### Finding the share of Sb replaced by As that gives AlB3Sb4 (P-43m) a chosen mean nearest-neighbour distance

For AlB3Sb4 (P-43m), we need the share of Sb replaced by As at which its mean nearest-neighbour distance comes to 2.1680 Å within 0.0090 Å. We find it with PET-OMAD-S+D3(BJ) runs in UPET. Any run has to use one of 0, 25, 50, 75 and 100 %.

A first run at 50 % returns 2.1954 Å. That is too high, and one run does not show which way to go, so a second run follows at 100 %. It gives 2.1392 Å. Linearly, the last two runs point to about 74 %. Running at 75 %, the nearest available, yields 2.1659 Å. This lies within the tolerance of the target, so the search ends after three runs.